**Searching crystals of two elements for a wanted Debye temperature**

Using PET-MAD-S 1.6 in UPET 0.3.1, we calculate the Debye temperature of 9 crystals of two elements one by one until we find a Debye temperature of 431.34 K within 20.00 K.

Earlier calculations give the volume per atom of each candidate, as listed in the table below.

| candidate | volume per atom (Å³) |
|---|---|
| TaAs (I4_1md) | 17.325 |
| Na5Li (P-3m1) | 35.280 |
| AlIr7 (Fm-3m) | 14.103 |
| Pt5Rh (P4/mmm) | 15.129 |
| ZrO2 (fluorite) | 10.944 |
| Si3N4 (P6_3/m) | 10.392 |
| NaIn3 (Cu3Au type) | 25.116 |
| GaRu (CsCl type) | 13.476 |
| NbW3 (Cmmm) | 16.445 |

What we know from crystals of two elements is that a larger volume per atom tends to come with a lower Debye temperature. The choice of candidates follows from this.

The first candidate is NaIn3, and its Debye temperature comes out as 174.30 K. As the value falls short of the target, the next candidate is chosen with a smaller volume per atom. This is TaAs (17.325 Å³), which yields 349.91 K. A straight line through the last two results puts the target at a volume per atom of about 13.712 Å³. Of the crystals left, GaRu comes nearest (13.476 Å³), and it gives 378.71 K. With the value too low, the next choice is ZrO2, which has a smaller volume per atom of 10.944 Å³ and gives 688.82 K. At this point the search has to stop. We were aiming for 431.34 K, and the rule we followed, together with what the calculations gave, narrows the volume per atom to between 10.944 Å³ and 13.476 Å³. No untried candidate sits in that interval. Of all four runs, the one for GaRu came nearest, at 378.71 K.